## What share of Ge replaced by Sn gives Si3Ge3N8 (Cc) the mean nearest-neighbour distance we are after

Calculations with HSE06, run in the unnamed plane-wave code, are used to find the share of Ge replaced by Sn that brings the mean nearest-neighbour distance of Si3Ge3N8 (Cc) to 1.7998 Å, allowing 0.0020 Å either way. Only certain settings are open to the calculations here, namely 0, 33.3, 66.7, 83.3 and 100 %.

The first run, at 83.3 %, gives 1.7894 Å.

That is too low, and a single run does not show which way to go, so a second is made at 33.3 %. It gives 1.7649 Å.

That was the wrong direction, so the next run is on the other side, at 100 %, and gives 1.7993 Å.

That lies within the tolerance, and no further runs are needed.